# Search over biaxial strain in the (001) plane for a target minimum direct gap of TiSiO4 (C2)

Wanted is the biaxial strain in the (001) plane at which the minimum direct gap of TiSiO4 (C2) comes to 3.893 eV, give or take 0.007 eV. The answer comes from calculations with PBEsol in VASP. Results can be obtained at 0, +0.5, +1 and +1.5 % only.

A first calculation at 0 % yields 3.942 eV.

The first run used a setting at one end of the range. Its value was too high. Only settings on one side remain. The next run uses +0.5 %. It gives 3.896 eV. This lies within the tolerance. The search ends after two runs.